The question for GeSeS (single layer) is at which share of S replaced by Te its density of states near the Fermi level reaches 0.19 states/eV per atom, within 0.01 states/eV per atom. I am answering it with PBEsol calculations in VASP. All structures were relaxed beforehand with PBE, and I kept them fixed for the calculations reported here. For this question I am limited to the settings 0, 25, 50, 75 and 100 %, and I cannot place runs between them.

I started at 100 %, which gives 0.49 states/eV per atom. Since the first value, taken at one end of the available settings, was too high, the remaining candidates all lie on a single side. Next comes 75 %, and it gives 0.41 states/eV per atom.

The linear estimate from the last two runs is about 6 %. At 0 %, the nearest setting I can use, the result is 0.19 states/eV per atom. With that, the target of 0.19 states/eV per atom is met within the tolerance, after three runs in total.